A longitudinal speed of sound of 7.257 km/s, within 0.100 km/s, is sought among 12 crystals of four elements, calculating the candidates one by one with SevenNet-l3i5 in SevenNet 0.13.0. The following table gives, for each candidate, the volume per atom obtained in earlier calculations.

```json
[
  {"candidate": "Zn5Hg2TeS6 (R3m)", "volume per atom (Å³)": 23.405},
  {"candidate": "AlAgTeS (P1)", "volume per atom (Å³)": 26.276},
  {"candidate": "CoNiIrSi6 (I4mm)", "volume per atom (Å³)": 13.838},
  {"candidate": "TaPbNO2 (P4/mmm)", "volume per atom (Å³)": 13.585},
  {"candidate": "YNbGe2O8 (I-4)", "volume per atom (Å³)": 11.005},
  {"candidate": "HfVCN (P4/mmm)", "volume per atom (Å³)": 10.853},
  {"candidate": "TaReSi2Pb2 (C2/m)", "volume per atom (Å³)": 18.239},
  {"candidate": "Ga4In2As5P (Cm)", "volume per atom (Å³)": 25.091},
  {"candidate": "Rb3KTa4O12 (Cm)", "volume per atom (Å³)": 17.055},
  {"candidate": "TaWMo2P4 (Pmm2)", "volume per atom (Å³)": 14.940},
  {"candidate": "LaTi2BiO6 (P4/mmm)", "volume per atom (Å³)": 12.403},
  {"candidate": "ZrAg2PbTe4 (Cmm2)", "volume per atom (Å³)": 36.279}
]
```

In crystals of four elements, as earlier results show, the longitudinal speed of sound mostly falls as the volume per atom rises, being lower where the volume per atom is larger, and the choice follows this.

1. The search starts with Rb3KTa4O12, which gives 4.071 km/s.
2. The result is too low, which points to a smaller volume per atom. The next candidate is therefore HfVCN, with a volume per atom of 10.853 Å³, and it gives 7.210 km/s.

This crystal is therefore the one sought, found after two runs.